For Be4Se3S (P-43m), the biaxial strain in the (111) plane is to be found at which the maximum zone-centre phonon frequency without LO shift comes to 610.4 cm⁻¹ ± 2.0 cm⁻¹. Each setting is calculated with PET-OMat-S in UPET. The possible settings for a run are limited to -3, -2, -1 and 0 %, so the answer has to be found among these values.

We begin at −1 %, which yields 621.2 cm⁻¹. The value is too high so far. To learn how it responds, the next run is at 0 %, giving 611.3 cm⁻¹. The deviation from the target is now within the tolerance. The search therefore ends after two runs.